Which of 11 films with (100) faces that contain tin has a surface energy of 1.3 J/m², within 0.1 J/m²? To answer this, the surface energy of one candidate after another is calculated with PBEsol in VASP.

The mean nearest-neighbour distance of each candidate is already known from earlier calculations and is listed in the table below.

| candidate | crystal structure | film | mean nearest-neighbour distance (Å) |
|---|---|---|---|
| Cu2AgSn(100) | Pmmn | 8.8 Å | 2.617 |
| SnPb3Te2Se2(100) | C2/m | 7.2 Å | 2.937 |
| Ni3Sn(100) | Pmmn | 8.4 Å | 2.519 |
| LaSn2(100) | Cmmm | 6.8 Å | 3.213 |
| PdSn(100) | Pnma | 6.1 Å | 2.638 |
| Ag3Sn(100) | Pmmn | 7.1 Å | 2.910 |
| Tl2NiSnTe4(100) | I-42m | 12.5 Å | 2.743 |
| NiCu2Sn(100) | Pmmn | 4.3 Å | 2.511 |
| Ag2PdSn(100) | Pmmn | 4.7 Å | 2.701 |
| NiCuAgSn(100) | Pmn2_1 | 4.3 Å | 2.532 |
| NiAg2Sn(100) | Pmn2_1 | 6.8 Å | 2.714 |

The search is guided by a trend seen in earlier results for films with (100) faces that contain tin, where a larger mean nearest-neighbour distance mostly comes with a lower surface energy. The search starts with NiCuAgSn(100). Its calculated surface energy is 1.1 J/m². The value is below the target. The next candidate therefore has a smaller mean nearest-neighbour distance: NiCu2Sn(100), at 2.511 Å, gives 1.2 J/m². This crystal meets the requirement, and the search is complete after two runs.